## Adjusting the strain along [110] under uniaxial stress to reach a required transverse strain of ZrTi3O8 (P-4m2)

The aim is to find the strain along [110] under uniaxial stress that brings the transverse strain of ZrTi3O8 (P-4m2) to 0.292 %, with a tolerance of 0.060 %. Runs were done with PET-OMat-S in UPET. Calculations can be carried out at -1.5, -0.75, +0.75 and +1.5 % only.

A first calculation was made at -1.5 %, giving 0.626 %. The value so far is too high. Since a crystal that is stretched in one direction usually shrinks across it, the next run uses +0.75 %, which gives -0.304 %. A straight line through the last two runs reaches the target at about -0.69 %. The nearest available setting is -0.75 %, which gives 0.314 %. The result is close enough to the target of 0.292 %, and three runs were needed in total.